Mean nearest-neighbour distance of Ni (hcp) as a function of biaxial strain in the (10-10) plane

The question addressed is at which biaxial strain in the (10-10) plane the mean nearest-neighbour distance of Ni (hcp) comes to 2.458 Å, within 0.004 Å. It is answered with MEAM calculations in LAMMPS. The available settings are limited to -3, -2, -1 and 0 %.

The first run, at 0 %, gives 2.484 Å.

Because stretching a crystal usually moves its atoms apart, and the value so far is too high, the search was moved to -1 %. A value of 2.460 Å was found. The result is close enough to 2.458 Å, so the search is ended. In total, two runs were made.